A screen of crystals of space group Cmmm for a given Fermi velocity

This record asks which of 15 crystals of space group Cmmm has a Fermi velocity of 2.40 ×10⁵ m/s, to within 0.10 ×10⁵ m/s. The Fermi velocity is calculated for one candidate at a time with PBE in VASP 6.6.1. The table below lists the mean nearest-neighbour distance of each candidate, taken from earlier calculations.

<table>
<tr><th>candidate</th><th>mean nearest-neighbour distance (Å)</th></tr>
<tr><td>RuOs</td><td>2.681</td></tr>
<tr><td>FeCo2Ni</td><td>2.488</td></tr>
<tr><td>Co3Ru</td><td>2.541</td></tr>
<tr><td>Co3Ir</td><td>2.561</td></tr>
<tr><td>TiTa</td><td>2.841</td></tr>
<tr><td>HfTa</td><td>2.952</td></tr>
<tr><td>HfVSi2</td><td>2.551</td></tr>
<tr><td>CoCu2Ag</td><td>2.633</td></tr>
<tr><td>ZnAg3</td><td>2.882</td></tr>
<tr><td>Fe2NiPt</td><td>2.601</td></tr>
<tr><td>Ta3Nb</td><td>2.870</td></tr>
<tr><td>AgRe</td><td>2.652</td></tr>
<tr><td>ZrTa</td><td>2.950</td></tr>
<tr><td>CoNi2Cu</td><td>2.498</td></tr>
<tr><td>TaVSi2</td><td>2.502</td></tr>
</table>

Earlier results for crystals of space group Cmmm show that those with a larger mean nearest-neighbour distance mostly have a higher Fermi velocity, and this guided the choice of candidates.

A first calculation for Co3Ir returns 2.95 ×10⁵ m/s. Too high. Moving to a smaller mean nearest-neighbour distance, the search takes CoNi2Cu, at 2.498 Å, which returns 2.34 ×10⁵ m/s. The result for CoNi2Cu, 2.34 ×10⁵ m/s, satisfies the target, and the search ends after two runs.